Calculations with PBE in VASP 6.6.1 are used to find out which biaxial strain in the (0001) plane brings the density of AgSbTeSe (P3m1) to 6.610 g/cm³, to within 0.010 g/cm³. It should be kept in mind that runs are possible only at -2, -1, 0, +1 and +2 %.

The value at 0 %, the first setting tried, is 6.735 g/cm³.

At this stage the value is too high. Since stretching a crystal usually lowers its density, the search moved to +2 %, and the calculation there gave 6.607 g/cm³.

With this value inside the tolerance, the search is finished.

If the runs are interpolated, the setting for exactly 6.610 g/cm³ comes out as about +1.95 %.